Calculations with PET-OMat-S+D3(BJ) in UPET 0.3.1 determine at which biaxial strain in the (0001) plane the mean nearest-neighbour distance of SiSn (P-6m2) reaches 2.4543 Å within 0.0010 Å. Runs exist for -2.4, -1.6, -0.8 and 0 % and for no other setting.

The calculation at 0 % comes first and gives 2.4804 Å.
The value so far is too high. Since stretching a crystal usually moves its atoms apart, the next setting is -1.6 %, which gives 2.4625 Å.
A linear estimate from the last two runs puts the target at about -2.33 %. The nearest setting available is -2.4 %, which gives 2.4540 Å.
The result matches the target of 2.4543 Å within tolerance, and no further runs are needed.

The following table collects all runs from the preceding description, in the order in which they were made.

\begin{tabular}{lr}
\hline
strain (\%) & mean nearest-neighbour distance (Å) \\
\hline
0 & 2.4804 \\
-1.6 & 2.4625 \\
-2.4 & 2.4540 \\
\hline
\end{tabular}